### Searching crystals of space group R-3m for a wanted Fermi velocity

I looked for a Fermi velocity of 2.80 ×10⁵ m/s, within 0.20 ×10⁵ m/s, among 12 crystals of space group R-3m. Each candidate was calculated in turn, using WC in GPAW. The structures were relaxed with PBE before these calculations. Here are the candidates with their known mean atomic masses:

```
candidate,mean atomic mass (u)
ZnPbTe2,131.94
Ga2TeS,74.78
AlInBi2,139.94
FeNi,57.27
InAlSb2,96.33
CoRh,80.92
Zr2BC,51.32
Hg2SeS,128.05
ZnCdTe2,108.25
NaTiS2,33.74
In2TeS,97.32
PbBi,208.09
```

Among crystals of space group R-3m, a higher mean atomic mass mostly goes with a higher Fermi velocity. That guides the choice here. First up was Zr2BC. The result was 5.50 ×10⁵ m/s. Too high. Next was NaTiS2, with a lower mean atomic mass of 33.74 u. The result was 2.75 ×10⁵ m/s. This one fits, so I stopped here.